Selection of a crystal by formation energy from crystals that contain aluminium

Calculations with PBEsol in VASP were made for one candidate after another, to find among 11 crystals that contain aluminium one with a formation energy of −1.1262 eV/atom within 0.0600 eV/atom.

Before the search, the mean nearest-neighbour distance of each candidate was known from earlier calculations. The values were these.

```
candidate     structure  mean nearest-neighbour distance (Å)
AlGa5P6            P3m1                                 2.35
AlInBiP            P3m1                                 2.51
KAl9Co2          P6/mmm                                 2.51
Al2GaInSbAs3         Pm                                 2.52
Al5Ni2Pt2Ir          Cm                                 2.49
AlInS3             R-3c                                 2.41
AlRe2B2            Cmmm                                 2.12
CaAlCuSb2          P3m1                                 2.70
AlGa3Sb2As2          Cm                                 2.51
YAl2CNO            R-3m                                 1.99
BaScAlB2O7           R3                                 1.58
```

The choice of candidates followed earlier results for crystals that contain aluminium, in which a larger mean nearest-neighbour distance mostly came with a higher formation energy. Calculation began with Al2GaInSbAs3, whose formation energy came out at −0.2235 eV/atom. The value lay above the target. AlRe2B2, with a smaller mean nearest-neighbour distance of 2.12 Å, was calculated next and gave −0.2359 eV/atom. This was too high, so a crystal with a smaller mean nearest-neighbour distance came next: BaScAlB2O7, with 1.58 Å. It gave −2.9623 eV/atom. From the last two results, a straight line gave a mean nearest-neighbour distance of roughly 1.94 Å for the target. YAl2CNO, with 1.99 Å, was nearest among those left and gave −1.6077 eV/atom. The search was stopped at this point. Judged by the results and by the rule behind the search, the crystal sought should have had a mean nearest-neighbour distance from 1.99 Å to 2.12 Å. None of the untried candidates lay within these bounds. The closest value recorded, −1.6077 eV/atom, belonged to YAl2CNO.